For 10 crystals that contain vanadium, the formation energy is not yet known. The crystal that reaches -2.3599 eV/atom, within 0.1000 eV/atom, is located by calculating the candidates successively with PBE in VASP 6.6.1.

The mean nearest-neighbour distance of each candidate, known from earlier calculations, is listed in the table below.

| candidate | structure | mean nearest-neighbour distance (Å) |
|---|---|---|
| VMn2AlO6 | R3 | 1.920 |
| Ti2VMoO8 | Cmm2 | 1.913 |
| TaVO5 | I4mm | 1.814 |
| TiVW2N2 | C222_1 | 2.075 |
| ZrV | Cmmm | 2.790 |
| VCrN2 | Pmm2 | 2.040 |
| NbVO5 | Pmc2_1 | 1.784 |
| V2NiPt3Si2 | Pm | 2.405 |
| Zr2TiVSi4 | Pmm2 | 2.599 |
| TiV2Si2C5 | R3m | 1.928 |

Earlier results for crystals that contain vanadium show that those with a larger mean nearest-neighbour distance mostly have a higher formation energy. This guides the choice of candidates. V2NiPt3Si2 is calculated first and gives -0.4854 eV/atom. As the result exceeds the target, the next candidate should have a smaller mean nearest-neighbour distance. TaVO5, with 1.814 Å, gives -2.4216 eV/atom. This value agrees with the target of -2.3599 eV/atom within the tolerance, so this crystal is the one sought.